Out of 11 films with (010) faces that contain phosphorus, one is sought whose surface energy equals 0.462 J/m² within 0.060 J/m². The surface energy is computed candidate by candidate with MACE-MPA-0 in MACE 0.3.16. The mean nearest-neighbour distance of every candidate is known from earlier calculations. The following table collects these values.

```json
[
  {"candidate": "AlGa3As2P2(010)", "crystal structure": "Cm", "film": "4.0 Å", "mean nearest-neighbour distance (Å)": 2.36},
  {"candidate": "AlInP2(010)", "crystal structure": "Cm", "film": "4.0 Å", "mean nearest-neighbour distance (Å)": 2.35},
  {"candidate": "CrP(010)", "crystal structure": "Pnma", "film": "7.5 Å", "mean nearest-neighbour distance (Å)": 2.29},
  {"candidate": "GaIn2As2P(010)", "crystal structure": "Imm2", "film": "4.2 Å", "mean nearest-neighbour distance (Å)": 2.50},
  {"candidate": "MoP4(010)", "crystal structure": "C2/c", "film": "11.1 Å", "mean nearest-neighbour distance (Å)": 2.22},
  {"candidate": "Al3Ga2P5(010)", "crystal structure": "Cm", "film": "7.7 Å", "mean nearest-neighbour distance (Å)": 2.34},
  {"candidate": "Ga3InP4(010)", "crystal structure": "Cm", "film": "7.8 Å", "mean nearest-neighbour distance (Å)": 2.37},
  {"candidate": "Al6Sb3As2P(010)", "crystal structure": "Cm", "film": "12.5 Å", "mean nearest-neighbour distance (Å)": 2.47},
  {"candidate": "MnCoP(010)", "crystal structure": "Pnma", "film": "6.8 Å", "mean nearest-neighbour distance (Å)": 2.26},
  {"candidate": "MnRuP2(010)", "crystal structure": "Pmc2_1", "film": "6.1 Å", "mean nearest-neighbour distance (Å)": 2.25},
  {"candidate": "VMnP2(010)", "crystal structure": "Pmn2_1", "film": "10.6 Å", "mean nearest-neighbour distance (Å)": 2.33}
]
```

For films with (010) faces that contain phosphorus, the surface energy has mostly decreased as the mean nearest-neighbour distance increased in earlier results. The choice of the next candidate follows this pattern.

First, VMnP2(010) is examined. Its surface energy is 2.101 J/m². The value exceeds the target, so the search moves to a larger mean nearest-neighbour distance. The next candidate, GaIn2As2P(010), has 2.50 Å. It yields 0.441 J/m². With this result the sought crystal is found. The search is complete.